**Searching crystals that contain calcium for a given maximum zone-centre phonon frequency without LO shift**

Task: among 13 crystals that contain calcium, identify one whose maximum zone-centre phonon frequency without LO shift is 565.97 cm⁻¹ to within 10.00 cm⁻¹. The maximum zone-centre phonon frequency without LO shift is obtained with PBEsol calculations in SIESTA 5.4.2, one crystal at a time. The candidates and their volumes per atom, as found in earlier calculations, are given in the table.

```
candidate              volume per atom (Å³)
CaZn2SbAs (P3m1)                      22.70
CaNi2Si2 (I4/mmm)                     14.98
CaLiBi (half-Heusler)                 30.63
Ca2ZnWO6 (I4/m)                       11.69
Sr2CaO3 (P-3m1)                       15.79
CaCuSe2 (P4/mmm)                      22.61
CaSi2 (R-3m)                          21.95
CaCuSi (P-62m)                        17.81
CaLi4CdSn2 (R-3m)                     19.59
CaHfSO2 (P4/mmm)                      16.67
SrCaNCl (R3m)                         20.45
CaZnO2 (P-4m2)                        12.63
Ca2PCl (R-3m)                         24.68
```

Among crystals that contain calcium, a larger volume per atom has mostly gone with a lower maximum zone-centre phonon frequency without LO shift in earlier results, and we use this to choose.

1. We begin with CaZn2SbAs, which gives 202.44 cm⁻¹.
2. Too low. We therefore take Ca2ZnWO6, whose volume per atom is smaller (11.69 Å³), and obtain 850.76 cm⁻¹.
3. Linearly, the target corresponds to a volume per atom of about 16.53 Å³. Among the remaining crystals, CaHfSO2, with 16.67 Å³, is nearest. It gives 562.76 cm⁻¹.

We have found the crystal matching 565.97 cm⁻¹, after three runs.